The aim here is to find, among 9 crystals that contain copper, one with a maximum atomic spin moment of 1.485 μB to within 0.100 μB. Each candidate gets its own RPBE calculation in GPAW 26.7.0, one after the other. The crystal structures were relaxed beforehand with PBEsol.

Earlier calculations already give the density of states near the Fermi level of each candidate, listed below.

```
candidate    structure  DOS within 0.2 eV of the Fermi level (states/eV per atom)
VCuSeS            Pmm2                                                        0.4
Ti3Ta2Co4Cu       P4mm                                                        1.0
MnCu2SnS4        I-42m                                                        0.1
CoCu              Pmmn                                                        0.9
MnCu2SnTe4       I-42m                                                        0.3
VCuTeSe           Pmm2                                                        0.4
Co5Cu            P-62m                                                        0.7
MgFeCuMo          P4mm                                                        0.6
AlCoCu2           P4mm                                                        0.5
```

Earlier results for crystals that contain copper show that those with a higher density of states near the Fermi level mostly have a smaller maximum atomic spin moment. We use this to guide the choice.

Our first calculation, for MnCu2SnTe4, gives 3.876 μB. Too high. Going to a higher density of states near the Fermi level, we tried CoCu (0.9 states/eV per atom) and got 1.554 μB. With that, we have found the crystal we wanted, and no further candidates need checking.